For CsO2 (I4/mmm), the density of states near the Fermi level should be 2.21 states/eV per atom, within 0.01 states/eV per atom. Which biaxial strain in the (110) plane gives this? r2SCAN+SOC calculations in the unnamed plane-wave code are used to find out. Before these calculations, the structures were relaxed with r2SCAN. We can run the calculation at 0, +1, +2 and +3 % only.

The first run is at 0 %. It gives 2.17 states/eV per atom.

Run one used an end setting and came out too low. That leaves settings on one side only. Next is +2 %, which gives 2.24 states/eV per atom.

A straight line through the last two runs reaches the target at about +1.1 %. The nearest available setting is +1 %. It gives 2.20 states/eV per atom.

The result is close enough to 2.21 states/eV per atom. The search ends after three runs.